# Search over uniaxial strain along z for a chosen volume per atom of MoSi2 (I4/mmm)

At which uniaxial strain along z does the volume per atom of MoSi2 (I4/mmm) reach 13.20 Å³, within 0.03 Å³? I answer this with PBEsol calculations in the unnamed plane-wave code. Only the following settings can be used for a run: -3, -1, -0.5, 0 and +1.5 %.

Starting at 0 %, I get 13.27 Å³.

At this point the result was too high. It is known that stretching a crystal usually gives it more volume, so the next run used -0.5 % and gave 13.20 Å³. The value is within the tolerance, which completes the search in two runs.